### Electron affinity of Sc4AlN5 (I4/m) as a function of thickness of a film with (110) faces

PBEsol calculations in VASP 6.6.1 locate the thickness of a film with (110) faces that gives Sc4AlN5 (I4/m) an electron affinity of 2.09 eV, within 0.05 eV. The setup permits calculations at 4.9, 9.8, 14.7 and 19.6 Å and at no other settings.

The first run, at 9.8 Å, gives 2.87 eV. That is too high, and one run does not show which way to go, so the second run uses 19.6 Å. It gives 3.14 eV. That moves away from the target, so we switch to 4.9 Å on the other side and get 2.08 eV. This is close enough to 2.09 eV to meet the tolerance, so no further runs follow.